The goal here is to find the pressure at which Ge2CO6 (C222) has a mean nearest-neighbour distance of 1.5466 Å, within 0.0008 Å. We answer this with PBE, using the unnamed code. Keep in mind that the settings are fixed in advance. Only 0, 2.5, 5 and 7.5 GPa can be used.

As a starting point, we take 0 GPa. The result is 1.5518 Å.

At this point the value is too high. It is known that pressure usually brings the atoms closer together, so the search moves to 2.5 GPa. The result there is 1.5461 Å.

This is within the tolerance, so the search ends after two runs.

An interpolation between the runs places the exact value of 1.5466 Å near 2.28 GPa.